My aim was a crystal with a minimum optical phonon frequency of 50 cm⁻¹, within 2 cm⁻¹, chosen from 11 crystals of space group I-42d. I calculated each candidate's minimum optical phonon frequency in turn with PET-OMAD-S in UPET. Before choosing, it helps to look at the mean nearest-neighbour distance of the candidates, which earlier calculations have already supplied. The table below gathers them.

| candidate | mean nearest-neighbour distance (Å) |
|---|---|
| CuInS2 | 2.3332 |
| SiS2 | 2.1410 |
| LiGaSe2 | 2.4400 |
| ZnSiSb2 | 2.5953 |
| CdGeP2 | 2.3861 |
| BeSnP2 | 2.2597 |
| ZnGeSb2 | 2.6219 |
| Al2AsP | 2.3937 |
| LiInTe2 | 2.7433 |
| ZnGeAs2 | 2.4413 |
| ZnSnSb2 | 2.6722 |

For crystals of space group I-42d, earlier results show a clear tendency: a larger mean nearest-neighbour distance mostly comes with a lower minimum optical phonon frequency. I let this guide the choice.

The search opens with LiInTe2, whose minimum optical phonon frequency turns out to be 43 cm⁻¹.

Falling short of the target, I turned to a crystal with a smaller mean nearest-neighbour distance, ZnSnSb2 at 2.6722 Å. It gives 40 cm⁻¹.

That step with ZnSnSb2 took me further from the target, which shows that the mean nearest-neighbour distance is not everything. The search goes on. Since the value is too low, I chose ZnSiSb2, with a mean nearest-neighbour distance of 2.5953 Å, which is smaller. The result is 60 cm⁻¹.

A linear estimate points to a mean nearest-neighbour distance of roughly 2.6338 Å. Among the remaining crystals, ZnGeSb2 is closest at 2.6219 Å, and its result is 50 cm⁻¹.

That meets the target of 50 cm⁻¹, so this crystal is the one.